Which biaxial strain in the (110) plane gives CdS (zinc blende) a density of 4.75 g/cm³? A result within 0.01 g/cm³ counts as a hit. Runs are made with PBEsol in Quantum ESPRESSO. Settings in between cannot be run. The allowed settings are 0, +0.75, +1.5 and +2.25 %.

A first run at 0 % gives 4.86 g/cm³. The last result was too high. The next step follows from the fact that stretching a crystal usually lowers its density. We therefore try +0.75 %. The run gives 4.82 g/cm³. A linear estimate from the last two runs points to about +2.06 %. We take the nearest setting, +2.25 %. The result is 4.75 g/cm³. This result matches 4.75 g/cm³ within the tolerance. So the search is complete.